### Finding the biaxial strain in the (0001) plane that gives CdSnO3 (R-3) the wanted density

Using PBEsol in VASP 6.6.1, I search for the biaxial strain in the (0001) plane at which the density of CdSnO3 (R-3) equals 7.126 g/cm³, within 0.005 g/cm³. I can only run the calculation at the following settings: -1.5, -1, -0.5 and 0 %.

I start with a run at 0 % and obtain 7.098 g/cm³.

My result is too low at this point. Since stretching a crystal usually lowers its density, the next setting should be -0.5 %. It gives 7.129 g/cm³. This is within the tolerance, so the search ends here.